## Minimum direct gap among crystals that contain indium

We look among 11 crystals that contain indium for one with a minimum direct gap of 1.78 eV, within 0.10 eV. Each candidate is calculated separately with PBEsol0 in the unnamed plane-wave code. Keep in mind that the geometries come from a PBEsol relaxation carried out beforehand.

As a guide we use the mean atomic mass, known for all candidates and listed below.

```
candidate            mean atomic mass (u)
Al4InN5 (R-3m)                         29
NbInO4 (I-4m2)                         45
ScAlGa4In2Se12 (P1)                    76
Ba3In2O6 (I4/mmm)                      67
InAlN2 (P4/mmm)                        42
Sr2VInS6 (Pmm2)                        53
Y4InN5 (R-3m)                          54
InAlN2 (Cm)                            42
CuInS2 (I-42d)                         61
InS (Pnnm)                             73
In2Ag3BiO6 (C2/m)                      72
```

Among crystals that contain indium, a higher mean atomic mass has so far mostly gone with a smaller minimum direct gap. This guides the choice of the next candidate. The first candidate is InAlN2 (Cm), and its minimum direct gap comes out as 3.00 eV. The value exceeds the target, so CuInS2, with a higher mean atomic mass of 61 u, comes next and gives 1.72 eV. So this is the crystal we were looking for.